For CdS (zinc blende), the biaxial strain in the (111) plane is varied until the volume per atom reaches 25.2 Å³ within 0.1 Å³. Each run is a PBEsol calculation in the unnamed code. No values are stored for settings other than -0.75, 0, +0.75 and +1.5 %.

At 0 %, the starting run gives 24.7 Å³. So far the result is too low, and stretching a crystal usually gives it more volume. This points to +1.5 % as the next setting. It gives 25.1 Å³. That result is close enough to 25.2 Å³, and the search stops after two runs.